Tuning the effective hole mass of Al5GaAs6 (Pmm2) by biaxial strain in the (001) plane

For Al5GaAs6 (Pmm2), the aim is an effective hole mass of 0.186 mₑ within 0.005 mₑ, reached by varying the biaxial strain in the (001) plane. The runs use PBE in VASP. Calculations are available only at the settings -3, -1.5, 0, +1.5 and +3 %.

The search begins at 0 %, where the result is 0.200 mₑ. To learn which way to move from a value above the target, a second calculation is carried out at +3 %. It gives 0.169 mₑ. A straight line through the last two runs reaches the target at about +1.4 %. The nearest available setting is +1.5 %, which gives 0.187 mₑ. The result therefore matches the target of 0.186 mₑ within the tolerance, and no further runs are needed.